This section seeks the biaxial strain in the (001) plane that brings the Fermi velocity of TaNbRu2 (P4/mmm) to 3.8 ×10⁵ m/s within 0.1 ×10⁵ m/s, using a series of PBE calculations in FLEUR MaX-R8.1. The set of settings at which calculations were possible is limited to -3.6, -2.4, -1.2 and 0 %.

The first calculation, at −3.6 %, gives 4.4 ×10⁵ m/s. A value that is too high at an extreme setting leaves only one direction open. Accordingly, −1.2 % was examined next, and it gave 4.0 ×10⁵ m/s. Drawing a straight line through the two most recent results suggests about 0.0 %. The run is therefore made at 0 %, the nearest available setting, and yields 3.8 ×10⁵ m/s. The result is therefore within the tolerance, and the search concludes.